A search of films with (100) faces for a given ionisation energy

This experiment searches 12 films with (100) faces for an ionisation energy of 5.1 eV, allowing 0.1 eV either way. Each candidate is calculated separately with PBEsol, using the unnamed code.

The band gap of each candidate is known from earlier calculations and is listed in the table below.

| candidate | crystal structure | film | band gap (eV) |
|---|---|---|---|
| ZrSe2(100) | P2_1/c | 19.2 Å | 0.238 |
| MgCdHg3S5(100) | Imm2 | 6.2 Å | 0.913 |
| TiWO5(100) | Pmn2_1 | 3.8 Å | 2.640 |
| Ga3In2As5(100) | I-4m2 | 4.1 Å | 1.150 |
| CaSO4(100) | Cmcm | 3.5 Å | 5.193 |
| ZnO(100) | – | 11 Å, Zn at the surface | 0.971 |
| TiO2(100) | Pbcn | 6.8 Å | 2.573 |
| Mg2CdSeS2(100) | Cmc2_1 | 12.3 Å | 2.516 |
| Ga5Sb3As2(100) | – | 8 Å, As at the surface | 0.702 |
| Ga3As2P(100) | Imm2 | 7.9 Å | 0.980 |
| SiGe(100) | C2/c | 9.6 Å, H-capped | 1.010 |
| Si5C(100) | I-4m2 | 5.4 Å, H-capped | 0.194 |

The choice of candidates is guided by a trend seen in earlier results for films with (100) faces: where the band gap is larger, the ionisation energy is mostly higher as well.

Starting with CaSO4(100), the calculated ionisation energy is 7.2 eV.

Since the value is too high, the next crystal should have a smaller band gap. The choice is Mg2CdSeS2(100), at 2.516 eV, and it yields 6.2 eV.

The value is too high. We move to a smaller band gap and take Ga3In2As5(100) (1.150 eV), which gives 5.1 eV.

This value satisfies the tolerance, and the search among the crystals stops with this one.